This search goes through 8 carbon-doped crystals that contain boron one at a time, calculating the substitution energy with PBEsol in Quantum ESPRESSO, until one reaches 1.4 eV within 0.1 eV.

For each candidate, the distance to the site's neighbours from earlier calculations is as follows:

```
candidate   crystal structure                                                                defect  mean distance to neighbours (Å)
Al3B5N8                    Cm                                             C-doped, cell of 32 atoms                            1.585
BN                   wurtzite  C-doped, −0.75% biaxial strain in the (0001) plane, cell of 36 atoms                            1.573
Ca3BN3                 P4/mmm                                             C-doped, cell of 28 atoms                            1.427
VB2                    P6/mmm                                             C-doped, cell of 24 atoms                            1.670
Li3Zr2Ir3B                R3m                                             C-doped, cell of 36 atoms                            2.054
LaBN2                     P-1                                             C-doped, cell of 24 atoms                            1.512
SiB3                     Imma                                             C-doped, cell of 32 atoms                            1.768
Fe23B6                  Fm-3m                                             C-doped, cell of 29 atoms                            2.052
```

Earlier results for carbon-doped crystals that contain boron suggest that the substitution energy is mostly lower where the distance to the site's neighbours is larger, and the search uses this as a guide.

1. First up is C-doped BN: its substitution energy comes out at 4.7 eV.
2. Too high. A larger distance to the site's neighbours should help, so C-doped Fe23B6 (2.052 Å) comes next, giving 0.8 eV.
3. The value is too low, so the next candidate, C-doped SiB3, has a smaller distance to the site's neighbours (1.768 Å). It yields 1.8 eV.

The search ends without a match. Judging by the results so far and the rule that guided the search, the crystal sought should have a distance to the site's neighbours between 1.768 Å and 2.052 Å, but none of the untried candidates falls within that range. The closest result was that of C-doped SiB3, at 1.8 eV.